The question is at which biaxial strain in the plane normal to [001] the shortest interatomic distance of Li2S (antifluorite) reaches 2.422 Å, within 0.004 Å. I approached it with PBEsol calculations in the unnamed code. It should be said that the calculations are restricted to -3, -1.5, 0, +0.5 and +2 %.

At 0 %, the calculation gives 2.448 Å.

Because stretching a crystal usually moves its atoms apart, and the current value is too high, the appropriate next step is -1.5 %. The run there gives 2.430 Å.

The direction was correct but the step too short, so I went on to -3 %, which gave 2.412 Å.

Between -3 % and -1.5 %, two adjacent settings, the result passes the target of 2.422 Å, but neither lies within the tolerance. The search therefore concludes without a match. The nearest result is that of -1.5 %, at 2.430 Å, and a straight line between the two results suggests the target would be reached at approximately -2.17 %.

For reference, the table below lists all runs described above, in the order in which they were made.

| strain (%) | shortest distance (Å) |
|---|---|
| 0 | 2.448 |
| -1.5 | 2.430 |
| -3 | 2.412 |